### Screening of crystals that contain tantalum by transverse speed of sound

Among 16 crystals that contain tantalum, the one with a transverse speed of sound of 3.25 km/s, within 0.08 km/s, was sought. The transverse speed of sound was calculated for one candidate at a time with PET-OMat-S in UPET. Earlier calculations have provided the mean nearest-neighbour distance for each candidate. These values are given below.

| candidate | structure | mean nearest-neighbour distance (Å) |
|---|---|---|
| TaNiIr2Si4 | Pm | 2.37 |
| ScTaPb2O6 | C2/m | 2.14 |
| TiTaVC3 | I4mm | 2.10 |
| Ta2Al5Rh | P4/mmm | 2.72 |
| Ba2TaAlO6 | P4/mmm | 2.15 |
| HfTaNb2N4 | Pmm2 | 2.22 |
| TaNiSi4 | R-3m | 2.37 |
| TaVC | P3m1 | 2.11 |
| Ta3GeN | Cmcm | 2.27 |
| TaNb7C2N2 | Pm | 2.19 |
| Hf2TaC3 | P-3m1 | 2.28 |
| TaVGe2 | R-3m | 2.55 |
| Ta2Mo4CN5 | P3m1 | 2.18 |
| Li2TaSbO6 | R-3 | 1.98 |
| TaCo4Ni2Mo | Amm2 | 2.49 |
| Ta3Nb2VN6 | P31m | 2.05 |

The selection was guided by earlier results for crystals that contain tantalum, in which a larger mean nearest-neighbour distance is mostly accompanied by a lower transverse speed of sound. A value of 3.98 km/s was obtained for the first candidate, Ta3Nb2VN6. As the value exceeded the target, TaNb7C2N2, whose mean nearest-neighbour distance is larger at 2.19 Å, was calculated next and gave 3.20 km/s. With 3.20 km/s, TaNb7C2N2 lies within the tolerance of the target. The search required two runs.